This brief searches 11 crystals of three elements for a band gap of 6.5 eV within 0.2 eV. Candidates are calculated one by one with HSE06@PBE in GPAW. Before the calculations, the structures were relaxed using r2SCAN. The candidates are listed below with their mean atomic mass, which is already known.

```
candidate  structure  mean atomic mass (u)
Ga3AlN4         P3m1                  36.5
In2CdO4       spinel                  58.0
LaAsTe          Pnma                 113.8
W3MoO12       P4/mmm                  52.5
SnSiO4          Pmma                  35.1
RbHO            Cmcm                  34.2
MgB2H8        P4_2nm                   4.9
B2SbAs            Pm                  54.6
AlPO4           P2_1                  20.3
AlGa3Sb4        P3m1                  90.4
Pb3SeS2       I4/mmm                 127.4
```

For crystals of three elements, earlier data link a higher mean atomic mass to a smaller band gap in most cases, and this steers the selection. The search starts with RbHO, which gives 4.9 eV. Below target. Next is MgB2H8, whose mean atomic mass is lower, at 4.9 u. It returns 6.6 eV. The result is close enough to the target, and the search among crystals stops here.